**Share of W replaced by Mo required for a target lattice parameter a in WO3 (P2_1/c)**

To find the share of W replaced by Mo giving WO3 (P2_1/c) a lattice parameter a of 5.3119 Å (tolerance 0.0010 Å), a series of PBE+rVV10L+U calculations was run in VASP 6.6.1. Runs are limited to 0, 50, 75 and 100 %.

A first calculation at 100 % yields 5.3032 Å. Run 1 was made at an extreme setting. Its result falls short of the target, which leaves the settings on one side as the only candidates. 75 % follows and yields 5.3097 Å. The change was in the right direction but too small. A run further on, at 0 %, yields 5.3300 Å.

Between 0 % and 75 % the result crosses the target, so 50 % is chosen next, giving 5.3122 Å. The deviation from the target is within the tolerance, which ends the search. Interpolated between the calculated settings, the point at which the value equals 5.3119 Å lies at about 53.0 %.